# Choice of biaxial strain in the (001) plane to reach a specified density for ZnCdTeSe (Pmm2)

For ZnCdTeSe (Pmm2), the biaxial strain in the (001) plane is sought at which the density equals 5.567 g/cm³ within 0.010 g/cm³. The search uses Stillinger-Weber as implemented in LAMMPS. Calculations can be run only at the following settings: 0, +1, +2 and +3 %.

A first calculation at +2 % returns 5.590 g/cm³. It is known that stretching a crystal usually lowers its density. With the present value too high, the search therefore moves to +3 %, which returns 5.539 g/cm³. The search ends without a match. Settings +2 % and +3 % are neighbours, and their results bracket the target of 5.567 g/cm³, yet both fall outside the tolerance. Of the two, +2 % comes closest, with 5.590 g/cm³, and linear interpolation puts the target at roughly +2.5 %.